## Selecting crystals that contain oxygen by their minimum direct gap: a worked example

The question is which of 11 crystals that contain oxygen reaches a minimum direct gap of 1.1 eV, to within 0.1 eV. Each candidate is calculated separately with RPBE, using GPAW. The structures used here are not relaxed with the same method. They were relaxed earlier with PBE.

The following table shows each candidate with its known mean atomic mass.

| candidate | mean atomic mass (u) |
|---|---|
| ZrSi3O8 (Fmm2) | 25.29 |
| Si2SnO6 (C2) | 30.10 |
| YNbO4 (Pmc2_1) | 40.97 |
| BaSrTiSnO6 (Pmmm) | 48.75 |
| ZrTi2Pb3O9 (P-3m1) | 63.50 |
| TeO3 (Pnma) | 43.90 |
| TaNbO5 (I4mm) | 50.55 |
| Li2TaPO6 (R-3) | 32.18 |
| ScGaIn2O6 (R3) | 44.03 |
| KHf2BiO6 (Pmm2) | 70.11 |
| WMoO6 (P4/mmm) | 46.97 |

The choice is guided by earlier results for crystals that contain oxygen. In these, the crystals with a higher mean atomic mass mostly have a smaller minimum direct gap.

The first calculation is for Si2SnO6 and gives 3.6 eV. This is too high, so the next candidate should have a higher mean atomic mass. We take TaNbO5, whose mean atomic mass is 50.55 u. It gives 1.1 eV. No further crystals need to be checked, because this result is within the tolerance. This crystal is the one that was looked for.